Crystals of two elements: selection by band gap

The aim was to find which of 11 crystals of two elements had a band gap of 4.6 eV, within 0.3 eV. The band gap was calculated with HSE06+D4 in the unnamed code for one candidate at a time. The crystal structures had been relaxed beforehand with PBE. The candidates are listed below together with their mean atomic mass, which was known in advance.

| candidate | structure | mean atomic mass (u) |
|---|---|---|
| Li2S | P6_3/mmc | 15.3 |
| RbI | rock salt | 106.2 |
| SiO2 | rutile | 20.0 |
| InSb | Immm | 118.3 |
| InSb | NiAs type | 118.3 |
| BN | wurtzite | 12.4 |
| ZnO | rock salt | 40.7 |
| RbF | rock salt | 52.2 |
| RbBr | rock salt | 82.7 |
| AlN | wurtzite | 20.5 |
| RbCl | rock salt | 60.5 |

The choice of candidates was guided by earlier results for crystals of two elements, in which the band gap was mostly smaller where the mean atomic mass was higher.

For RbBr, the first candidate, the calculated band gap was 5.3 eV. To lower the result, a candidate with a higher mean atomic mass was selected, namely RbI (106.2 u). It gave 4.8 eV. This result identified the crystal that had been sought, after two runs.